At which strain along [111] under uniaxial stress does the band gap of BaSe (rock salt) come to 1.753 eV, within 0.007 eV? Calculations with PBEsol, run in VASP 6.6.1, are used to settle this. Calculations are limited to a fixed set of settings, namely -3, -2, -1 and 0 %.

The initial run is made at 0 % and returns 1.835 eV. With the starting setting at the edge of what is available and its result above the target, the search can only proceed in one direction. It moves to −2 %, where the calculation returns 1.773 eV.

Drawing a straight line through the two most recent results puts the target near −2.6 %, so the next run uses the closest available setting, −3 %, and obtains 1.740 eV. Between −3 % and −2 %, two neighbouring settings, the result crosses the target of 1.753 eV, although neither run lands within the tolerance. The workflow reports −3 % as the closest, with 1.740 eV, and notes that interpolating linearly between the two results gives about −2.6 %.